**Matching a target maximum atomic spin moment within films that contain manganese**

The aim is to find, among 8 films that contain manganese, a crystal whose maximum atomic spin moment is within 0.07 μB of 2.59 μB. Each candidate is calculated in turn with vdW-DF-C09 in SIESTA 5.4.2. All crystal structures were relaxed beforehand with PBEsol. Earlier calculations give the following values of density of states near the Fermi level for the candidates.

| candidate | crystal structure | film | DOS within 0.2 eV of the Fermi level (states/eV per atom) |
|---|---|---|---|
| Mn3Sn(0001) | P6_3/mmc | 4.2 Å | 1.398 |
| Mn2NiPd(110) | P4/mmm | 8.1 Å | 0.552 |
| Mn3Ni3Sn2(0001) | – | 8 Å, Ni at the surface | 0.882 |
| MnB(001) | Pnma | 8.1 Å | 0.694 |
| MnO(001) | rock salt | 4.3 Å | 0.363 |
| BaMn2P2(101) | I4/mmm | 10.8 Å | 0.700 |
| MnGaNi2(100) | I4/mmm | 3.7 Å | 0.588 |
| Mn3Fe3Sn2(0001) | – | 8 Å, Fe at the surface | 0.985 |

For films that contain manganese, earlier results indicate that the maximum atomic spin moment is mostly smaller where the density of states near the Fermi level is higher. This guides the choice.

For the first candidate, Mn2NiPd(110), the maximum atomic spin moment is 3.92 μB. A higher density of states near the Fermi level should lower the result, so Mn3Ni3Sn2(0001) (0.882 states/eV per atom) is calculated next, giving 2.59 μB. This is the crystal sought, and the search ends.